Goal: a pressure of -2.6 GPa for AuAs (zinc blende), within 0.6 GPa, by choice of volume per atom. The runs are done with PBEsol in the unnamed plane-wave code. The calculations can be set up for the following settings and no others: 21.513, 22.657, 24.073 and 24.545 Å³.

At 22.657 Å³, the first calculation yields 4.0 GPa.

So far the result is too high. We know that a smaller volume means a higher pressure. This points to 24.073 Å³ as the next setting, which gives -1.6 GPa.

The last two runs define a line that meets the target near 24.33 Å³. Running at 24.545 Å³, the nearest setting, gives -3.0 GPa.

The result lies within the tolerance, and the target of -2.6 GPa is met after three runs.